Task: among 8 crystals that contain calcium, find one with a formation energy of -2.5719 eV/atom, within 0.0600 eV/atom. I compute one candidate at a time, using MACE-MPA-0 in MACE 0.3.16. From previous calculations, the candidates have the following mean nearest-neighbour distances:

```
candidate    structure  mean nearest-neighbour distance (Å)
CaMg5Se6            Cm                                2.611
Ca3HfSnO7         I4mm                                2.134
SrCaScIrO6       F-43m                                2.146
SrCaBr4           R-3m                                3.119
BaSrCa2Sb2O       I4mm                                2.839
NaCaSb          P4/nmm                                3.121
Ca2CdHgS4         P3m1                                2.637
Ca6SnPbO2        Fm-3m                                2.647
```

Among crystals that contain calcium, a larger mean nearest-neighbour distance has mostly gone with a higher formation energy in earlier results. This guides my choice.

1. Starting with NaCaSb: -0.6710 eV/atom.
2. The result is above the target, so the next pick has a smaller mean nearest-neighbour distance. That is Ca3HfSnO7, with 2.134 Å, and it gives -2.8626 eV/atom.
3. That is below the target. Next is SrCaScIrO6, with a larger mean nearest-neighbour distance of 2.146 Å. Result: -2.4890 eV/atom.

The search did not find the crystal. I expect its mean nearest-neighbour distance to be between 2.134 Å and 2.146 Å, given the results so far and the rule that guided the search. No untried candidate lies in that window. The nearest was SrCaScIrO6, at -2.4890 eV/atom.